This section searches 15 crystals of four elements for one whose net spin moment per atom is 1.25 μB, within 0.06 μB. Each candidate is calculated separately with WC in FLEUR MaX-R8.1. Structural relaxation preceded these calculations and was performed with PBEsol.

The candidates and their densities of states near the Fermi level, taken from earlier calculations, are as follows.

```
candidate    structure  DOS within 0.2 eV of the Fermi level (states/eV per atom)
CoNiMo2Si2        R-3m                                                      0.895
AlRuBi2O6          R-3                                                      0.443
Mn2ZnNi4Ge        C2/m                                                      0.478
MnFeNiPt          P4mm                                                      1.256
MnFeCo3Pd3        R-3m                                                      0.989
ScFe2BiO6         C2/m                                                      0.521
SrFeCO2         P4/mmm                                                      0.364
Sr2HfRuO6         I4/m                                                      0.265
SrCaCo2O5         Pmmm                                                      0.635
MnCr4FeB4         P4/m                                                      0.765
MnFe2Ni2Pt3       Cmmm                                                      0.934
BaHfFe2O6          R32                                                      0.427
HfTi2CrN4         Cmmm                                                      0.407
CoNi2Cu4Pt      P4/mmm                                                      1.220
MnCoNiPt          Imma                                                      1.271
```

In selecting candidates, use was made of the observation that crystals of four elements with a higher density of states near the Fermi level mostly have a larger net spin moment per atom, according to earlier results.

For the first candidate, MnCr4FeB4, the net spin moment per atom comes out as 0.29 μB. This result is too low, so a crystal with a higher density of states near the Fermi level is taken next: MnCoNiPt, with 1.271 states/eV per atom. It gives 1.22 μB. This crystal is therefore the one sought.